Al3Ga2Sb5 (Imm2): biaxial strain in the (100) plane required for a target mean nearest-neighbour distance

Search over the biaxial strain in the (100) plane for Al3Ga2Sb5 (Imm2), target mean nearest-neighbour distance 2.6190 Å, tolerance 0.0020 Å. Method PBEsol, program VASP 6.6.1. Runs can be set up at -2.25, -1.5, -0.75 and 0 %. Intermediate settings are not possible.

At 0 % the first run gives 2.6557 Å. So far the value is too high. The next run uses -0.75 %, chosen because stretching a crystal usually moves its atoms apart. It gives 2.6442 Å. From a linear estimate through the last two points, the target lies at about -2.39 %. The nearest setting available is -2.25 %, which gives 2.6199 Å. The target was 2.6190 Å, and this result is within tolerance. Done.